In this protocol the share of Ge replaced by Sn is varied until the volume per atom of SiGe3 (P-4m2), calculated with r2SCAN in the unnamed plane-wave code, matches 29.239 Å³ within 0.500 Å³. The setup permits computations at 0, 33.3, 50, 83.3 and 100 %, and no further settings are included in the series.

The search opens with a run at 0 %, which gives 22.049 Å³. The extreme setting used in the first run produced a value that was too low, which leaves only one side of the range open. The run with 50 % follows and gives 26.389 Å³.

Drawing a straight line through the two most recent results, we estimate that the target is reached near 83 %. We therefore run at 83.3 %, the closest available setting, and obtain 29.470 Å³. That is close enough to the target, so the search stops at this point, having taken three runs.